## Identification of a crystal with a specified electron affinity among films that contain oxygen

For 9 films that contain oxygen, the task is to find one whose electron affinity equals 4.003 eV within 0.060 eV, by calculating the electron affinity of single candidates in CP2K with rev-vdW-DF2. The crystal structures used here had previously been relaxed with PBE.

The band gap of each candidate is known from earlier calculations and is listed below.

```
candidate       crystal structure                     film  band gap (eV)
LiNbO3(10-11)                 R-3                    8.7 Å          3.613
ZrHfSO3(010)                    –   10 Å, S at the surface          2.350
Sr2ZrSnO6(100)             P4/mbm                    8.7 Å          2.016
LaNbO4(001)                I4_1/a                   11.7 Å          3.875
Al2O3(100)                   C2/m                   11.6 Å          4.355
BaAgO2(001)                  Cmcm                    8.7 Å          0.868
ZrHfSeO3(010)                   –  10 Å, Se at the surface          1.906
ZrHfO4(010)                     –   10 Å, O at the surface          3.314
MgTi2O5(001)                 Cmcm                   15.2 Å          2.107
```

The choice of candidates is guided by earlier results for films that contain oxygen, in which a larger band gap mostly goes with a smaller electron affinity.

1. Starting with MgTi2O5(001), a value of 4.295 eV was obtained.
2. Since the value was above the target, ZrHfSO3(010) was tried next, with a larger band gap of 2.350 eV. The result was 4.893 eV.
3. Against the expected trend, ZrHfSO3(010) moved the value further from the target. Factors other than the band gap therefore play a part, and the search goes on. As the last result is too high, LaNbO4(001), with a larger band gap (3.875 eV), was calculated next and gave 3.216 eV.
4. A linear estimate from the last two points places the target near a band gap of 3.159 eV. The closest remaining candidate is ZrHfO4(010), at 3.314 eV, which yielded 3.998 eV.

The search concludes with ZrHfO4(010), for which 3.998 eV is obtained, within tolerance of the target.